**Search over share of Ga replaced by Al for the bulk modulus of GaInN2 (P3m1)**

GaInN2 (P3m1), bulk modulus. Want 145.07 GPa, within 0.80 GPa. Will scan share of Ga replaced by Al. PET-OMat-S calculations in UPET. We can compute at 0, 33.3, 66.7 and 100 % and at no other settings.

At 33.3 % the value is 138.79 GPa.

Value too low so far. Direction unknown, so tried 0 %. Got 136.76 GPa.

Direction was wrong. Other side, 66.7 %, gives 143.64 GPa.

Still short of target. Pushed on to 100 %. Result is 147.50 GPa.

Target 145.07 GPa sits between 66.7 % and 100 %. No available setting in between. Neither result is within the tolerance. Closest: 66.7 %, 143.64 GPa. Straight-line estimate for the target: about 79 %.